This search covers 11 crystals that contain indium. The aim is a band gap of 1.144 eV, with a tolerance of 0.100 eV, and the band gap is computed with LAK in VASP for one candidate at a time. We did not relax the structures with the same method. They had been relaxed with PBEsol before these calculations.

To guide the choice, the table gives the mean atomic mass of every candidate, which we already have.

```
candidate  structure  mean atomic mass (u)
InCuAgRu        Pmmm                  96.8
Y2InPdSn4     P4/mmm                 109.2
HfIn            Pnma                 146.7
In2SbAs        P-4m2                 106.6
Sc2InN3       I4/mmm                  41.1
ScInN2           R3m                  46.9
ScInN2      I4_1/amd                  46.9
Sc3AlInN5       I4mm                  34.7
NaInICl       P4/mmm                  75.0
ZrIn            Pnma                 103.0
YGa2InO6          R3                  43.9
```

Among crystals that contain indium, a higher mean atomic mass has mostly gone together with a smaller band gap in earlier results. That trend helps decide which candidate to try next. The first candidate is YGa2InO6, and its band gap comes out as 3.453 eV. Since the value is too high, we picked Y2InPdSn4, which has a higher mean atomic mass of 109.2 u. The result is 0.000 eV. From a linear estimate through the last two points, the target corresponds to a mean atomic mass near 87.6 u. The closest candidate left is InCuAgRu, at 96.8 u, which yields 0.000 eV. That is too low, so the next candidate should have a lower mean atomic mass. We chose ScInN2 (R3m), whose mean atomic mass is 46.9 u, and it gives 1.982 eV. Drawing a straight line through the last two results, we expect the target at a mean atomic mass of roughly 68.0 u. NaInICl, with 75.0 u, is the nearest remaining candidate and gives 1.168 eV. This crystal meets the target within the tolerance, so no further candidates were needed after five runs.